### Looking through crystals of space group R-3m that contain tin for a set Fermi velocity

Here are 8 crystals of space group R-3m that contain tin. We want one whose Fermi velocity comes to 12.6 ×10⁵ m/s, within 0.3 ×10⁵ m/s. Candidates are calculated one after another with PBE in GPAW. Before these calculations, the structures had already been relaxed with PBEsol.

Each candidate comes with a known mean atomic mass:

```
candidate	mean atomic mass (u)
ZnSnTe2	110
SnPb	163
HgSnS2	96
NiSnTe2	108
Sn2NO	67
TiSnN2	49
AgSn	113
NiSn	89
```

Past calculations on crystals of space group R-3m that contain tin point to a trend. A higher mean atomic mass mostly comes with a higher Fermi velocity. This guides the choice of candidates.

The first candidate is ZnSnTe2. Its Fermi velocity comes out at 7.7 ×10⁵ m/s. The result is too low. The next pick is SnPb, with a higher mean atomic mass of 163 u. It returns 13.3 ×10⁵ m/s. The result is too high. The next pick is AgSn, with a lower mean atomic mass of 113 u. It returns 12.5 ×10⁵ m/s. This crystal matches 12.6 ×10⁵ m/s closely enough. The search is over.